## Tuning the band gap of MgSe (wurtzite) by thickness of a film with (10-10) faces

At which thickness of a film with (10-10) faces does the band gap of MgSe (wurtzite) reach 3.554 eV, within 0.008 eV? HSE06@PBE calculations in GPAW 26.7.0 answer this. Relaxation of the structures had been done earlier, with PBEsol. Runs can be done only at 7.3, 11, 14.6 and 18.3 Å.

At 18.3 Å, the first result is 3.532 eV. The first run used an end setting of the range and its result was too low, so only settings on one side remain. The next is 14.6 Å, which gives 3.553 eV. The result is close enough to 3.554 eV, and the search ends here.